For Ta3Si4Ge2 (C222), which share of Ta replaced by Ti gives a volume per atom of 14.85 Å³ within 0.02 Å³? Calculations with PBE in GPAW answer this. Results can be obtained only for 0, 33.3, 66.7 and 100 %.

The first run is at 33.3 %. It gives 15.11 Å³. Above target. We try 66.7 % to learn which way to move. It gives 14.97 Å³. A linear estimate puts the target near 95 %. The run at 100 %, the nearest available, gives 14.85 Å³. This is within the tolerance. The search ends after three runs.